## Tuning the volume per atom of W3Mo4 (R3m) by strain along [0001] under uniaxial stress

The target is a volume per atom of 15.59 Å³ for W3Mo4 (R3m), to within 0.01 Å³. The setting varied is strain along [0001] under uniaxial stress, and each run uses PBEsol in VASP. Calculations are available only at the following settings: -0.75, 0, +0.75 and +1.5 %.

The first run, at 0 %, gives 15.51 Å³. So far the result is too low, and stretching a crystal usually gives it more volume. The search therefore moves to +1.5 %, which gives 15.59 Å³. With that, the result lies within the tolerance, and the search stops after two runs.